## A screen of crystals of three elements for a target volume per atom

Candidates are calculated one after another until one has a volume per atom of 14.188 Å³, within 0.200 Å³. The pool holds 15 crystals of three elements. The method is MACE-MPA-0 in MACE.

The table gives the known mean atomic mass for every candidate.

```
candidate	mean atomic mass (u)
Si4GeC3 (P-43m)	27.63
YCo4B (P6/mmm)	55.91
Ti3TaO8 (P2/m)	37.71
Al5RuW2 (P4/mmm)	75.46
Ba2AgSb (Heusler)	126.07
Si3Ge3N8 (Pm)	29.59
FeCo2Ni3 (C2/m)	58.30
CoCu5Sn2 (Pmm2)	76.76
Ti3GeO8 (Cmmm)	28.69
HgGeN2 (P3m1)	75.31
Ta2FeO6 (P4_2/mnm)	57.08
LaAlO3 (Imma)	42.78
Ti2CrN3 (C2/c)	31.63
Hf2GeN4 (P2_1/m)	69.38
MgAl2Cu (Cmcm)	35.45
```

Earlier results for crystals of three elements show a trend. Those with a higher mean atomic mass mostly have a larger volume per atom. This guides the choice of candidate.

The calculation for Ti3TaO8 comes first. Its volume per atom is 11.138 Å³. The result falls short. Next comes YCo4B, with a higher mean atomic mass of 55.91 u. The calculation gives 12.403 Å³. If the last two results are joined by a straight line, the target corresponds to a mean atomic mass of roughly 81.59 u. Among those not yet calculated, CoCu5Sn2 (76.76 u) is nearest, and the result is 14.067 Å³. With this result the search is complete after three runs. This crystal is the answer.